Matching a target density in HfPbSO2 (P4/mmm) through the pressure

At what pressure does HfPbSO2 (P4/mmm) get a density of 8.864 g/cm³, within 0.030 g/cm³? Calculations with PBEsol in Quantum ESPRESSO 7.5 answer that. The available runs are at 0, 2.5, 5, 7.5 and 10 GPa, and computing at any other setting was not possible.

The first run, at 0 GPa, gives 8.703 g/cm³. Here the physics helps: pressure raises the density. With the current value too low, the search moves to 5 GPa, giving 9.035 g/cm³. Based on a straight line through the previous two runs, about 2.4 GPa should do it. Running at 2.5 GPa, the nearest option, gives 8.874 g/cm³. At 2.5 GPa, with 8.874 g/cm³, the target of 8.864 g/cm³ is met. In total it took three runs.